Using Quantum ESPRESSO 7.5 and PBEsol, a series of runs was performed on ZrMoN2 (P-3m1) to locate the pressure at which its volume per atom equals 10.562 Å³ within 0.010 Å³. Runs can be carried out at 0, 2.5, 5 and 7.5 GPa and at no other settings.

Starting at 0 GPa, the calculation returns 10.822 Å³. So far the value is too high. It is known that pressure lowers the volume per atom. The search therefore continues with 5 GPa, and the result is 10.649 Å³.

The last two runs, joined by a straight line, point to approximately 7.5 GPa. At 7.5 GPa, the closest available setting, the value is 10.569 Å³. This agrees with the target of 10.562 Å³ within the tolerance, and the search ends after three runs.